Films with (110) faces: selection by electron affinity

Task: find which of 10 films with (110) faces has an electron affinity of 4.382 eV, within 0.100 eV. The electron affinity is calculated for one candidate at a time with SCAN in VASP. Relaxation of the structures had been done separately with r2SCAN. The band gap of each candidate is known from earlier calculations and is listed below.

```
candidate      crystal structure             film  band gap (eV)
BaSe(110)              rock salt           13.9 Å           2.06
SiO2(110)                 C222_1            4.4 Å           6.34
SrCaOsH6(110)              F-43m           10.4 Å           2.28
ZrSeS(110)                  Imma           10.7 Å           0.87
AlP(110)             zinc blende           13.5 Å           1.42
SrS(110)               rock salt            4.2 Å           3.16
ScAsO4(110)             I4_1/amd            4.8 Å           3.90
SrTe(110)              rock salt           11.9 Å           1.77
Si3Ge(110)                  Pmma  4.1 Å, H-capped           2.91
MgGeP2(110)                I-42d            8.2 Å           1.23
```

In earlier results for films with (110) faces, band gaps and electron affinities mostly moved in opposite directions: a larger band gap, a smaller electron affinity. This trend guides the selection here.

1. The first candidate is SrTe(110). Its electron affinity comes out as 2.424 eV.
2. Too low. Moving to a smaller band gap, ZrSeS(110) (0.87 eV) is calculated and yields 5.159 eV.
3. Linear estimate from the last two points: band gap about 1.13 eV. The closest remaining candidate is MgGeP2(110), at 1.23 eV, which yields 4.375 eV.

This is the crystal that was looked for, and the search ends.